We search for the strain along [010] under uniaxial stress that brings the transverse strain of IrWO5 (Amm2) to 0.36 %, allowing 0.03 %, using r2SCAN in the unnamed code. Only the settings -2, -1, +1 and +2 % can be computed, and the search is restricted to them.

Starting from +1 %, the calculation returns -0.16 %. Setting -2 % is tried next and gives 0.37 %. The choice follows from the last result being too low, since a crystal that is stretched in one direction usually shrinks across it. That meets the target of 0.36 % within the tolerance. The search ends after two runs. Exactly 0.36 % would occur at about -1.94 %, interpolated between the runs.